We seek the biaxial strain in the (010) plane at which the band gap of Zn2SiGeN4 (Pc) comes to 3.668 eV, within 0.040 eV. Each run is a calculation with HSE06@PBE in GPAW 26.7.0. The crystal structures had been relaxed beforehand with a different method, PBEsol. Runs are possible at -3, -1.5, 0, +1.5 and +3 % and at no other setting.

We begin at −1.5 %. The result is 4.346 eV. With the value above the target, a probe at +1.5 % follows. It returns 3.977 eV.

By a linear estimate, the target lies at about +4.0 %. The closest setting we can use is +3 %, which gives 3.690 eV. This lies within the tolerance. The search ends here.